**The elastic constant C44 of crystals of space group P-3m1 and the search for a target value**

Among 9 crystals of space group P-3m1, the one with an elastic constant C44 of 134.9 GPa, within 3.0 GPa, is sought. The elastic constant C44 is calculated for one candidate at a time, with PW91 in SIESTA 5.4.2.

The volume per atom of each candidate is known from earlier calculations. The values are listed below.

| candidate | volume per atom (Å³) |
|---|---|
| Mg2CdSb2 | 27.74 |
| Sc2AlN3 | 10.53 |
| MgHg2N2 | 14.50 |
| Y2InN3 | 14.25 |
| RbAgCl2 | 28.30 |
| MgZn2N2 | 11.23 |
| KAgCl2 | 26.48 |
| Sc2InN3 | 12.06 |
| Mg3P2 | 20.11 |

Among crystals of space group P-3m1, a larger volume per atom has mostly been found together with a lower elastic constant C44. The choice of candidates is guided by this.

The first choice is MgHg2N2, with a result of 47.6 GPa.

The value is too low. The next candidate, Sc2AlN3, has a smaller volume per atom (10.53 Å³). For it, 133.8 GPa is obtained.

The target of 134.9 GPa is met by this crystal. The search stops here.